Which of 8 crystals of space group Fm-3m has a band gap of 3.04 eV, within 0.10 eV? Calculations with revPBE in PySCF, one candidate at a time, can find out. The atoms sit where a prior relaxation with PBEsol placed them.

Already on hand for all candidates is the mean atomic mass, given below.

| candidate | mean atomic mass (u) |
|---|---|
| Ba2ZnTeO6 | 56.4 |
| CsRb3 | 97.3 |
| BaSrTi2O6 | 41.7 |
| Ba2HgTeO6 | 69.9 |
| Ba2FeTeO6 | 55.4 |
| Ba2CaTeO6 | 53.8 |
| Cs2GeCl6 | 61.2 |
| Rb2LiInCl6 | 50.5 |

Guided by earlier results for crystals of space group Fm-3m, the search relies on the finding that those with a higher mean atomic mass mostly show a smaller band gap.

To begin, CsRb3 is calculated. Its band gap is 0.00 eV. Since the value is below the target, Cs2GeCl6 follows, its mean atomic mass of 61.2 u being lower. It returns 2.15 eV. Joining the last two results with a straight line points to a mean atomic mass of roughly 46.3 u. That makes Rb2LiInCl6, with 50.5 u, the next choice. It returns 2.96 eV. This crystal fits, and the search ends here.